**Search for a target bulk modulus among crystals that contain indium**

This section searches 12 crystals that contain indium for one whose bulk modulus is 180.5 GPa, within 5.0 GPa. Each candidate is calculated separately with PBEsol in the unnamed plane-wave code. The candidates and their mean nearest-neighbour distances, taken from earlier calculations, are as follows.

| candidate | mean nearest-neighbour distance (Å) |
|---|---|
| AlIn3N4 (P-43m) | 2.0070 |
| AlIn4Sb5 (Cm) | 2.7593 |
| Al4In2Sb4AsP (Cm) | 2.5970 |
| InCu4Sn (F-43m) | 2.6465 |
| Lu2GaInO6 (P-6m2) | 2.0491 |
| ZrIn3N4 (Pm-3m) | 2.3337 |
| InCuAu2Sn2 (Immm) | 2.7680 |
| GaIn5BiP5 (Pmm2) | 2.5444 |
| MgIn (R-3m) | 3.0698 |
| GaIn3Te4 (Cmmm) | 3.0195 |
| GaIn3P4 (Pm) | 2.4516 |
| Al2GaInSb4 (P-4m2) | 2.6828 |

In selecting candidates, use was made of the observation that crystals that contain indium with a larger mean nearest-neighbour distance mostly have a lower bulk modulus, according to earlier results. InCu4Sn is calculated first and gives 113.9 GPa. Since the result is too low, ZrIn3N4 is chosen next for its smaller mean nearest-neighbour distance of 2.3337 Å. Its calculated value is 182.8 GPa. Its value lies within the tolerance, and it is thus the crystal sought.